The question is which share of N replaced by As brings the maximum zone-centre vibration frequency of ZrN (rock salt) to 280.8 cm⁻¹, within 10.0 cm⁻¹. Runs with r2SCAN in the unnamed code are used to find it. Each calculation must use one of the settings 0, 25, 50, 75 and 100 %. Settings outside this list are not available.

At 100 %, the result is 232.8 cm⁻¹. The first run was made at an extreme setting. Its result was too low. This left only the settings on one side as candidates. The next choice was 75 %, which gave 285.5 cm⁻¹. With this result, the target of 280.8 cm⁻¹ is met within the tolerance. The search is complete.